## Finding a crystal with a chosen maximum zone-centre phonon frequency without LO shift among crystals of space group R3m

We look for a crystal among 9 crystals of space group R3m whose maximum zone-centre phonon frequency without LO shift is 596 cm⁻¹, to within 20 cm⁻¹. Each candidate is calculated in turn with WC, using SIESTA.

For each candidate, the mean nearest-neighbour distance is already known from previous calculations. The values are:

```
candidate  mean nearest-neighbour distance (Å)
ScInN2                                    2.11
GaInN2                                    2.01
YInN2                                     2.20
HgSnCO                                    2.10
In2AsP                                    2.59
GaInAs2                                   2.52
Cd2AsCl                                   2.59
GaInSb2                                   2.71
GaInP2                                    2.42
```

The choice of candidates is guided by earlier results for crystals of space group R3m, in which a larger mean nearest-neighbour distance mostly came with a lower maximum zone-centre phonon frequency without LO shift.

A first calculation, for GaInSb2, yields 210 cm⁻¹. The result lies below the target. We therefore move to a smaller mean nearest-neighbour distance and calculate YInN2 (2.20 Å), which yields 554 cm⁻¹. A straight line through the last two results places the target at a mean nearest-neighbour distance of about 2.14 Å. The closest remaining candidate is ScInN2 (2.11 Å), which gives 586 cm⁻¹. Since this is within the tolerance of the target, no further crystals need to be examined.